### Which biaxial strain in the (0001) plane puts the volume per atom of SrTiNi2Bi2 (R3m) where we want it

At what biaxial strain in the (0001) plane does SrTiNi2Bi2 (R3m) reach a volume per atom of 22.16 Å³, to within 0.03 Å³? Calculations with PBEsol in VASP 6.6.1 can settle this. Only the following settings are available for the runs: -1.6, -0.8, 0, +0.8 and +1.6 %.

The first run, at 0 %, gives 21.98 Å³. At this point the result is too low. The physics helps here: stretching a crystal usually gives it more volume. So +0.8 % is the sensible next step, and it returns 22.14 Å³. The result is within the tolerance around the target, which ends the search after two runs.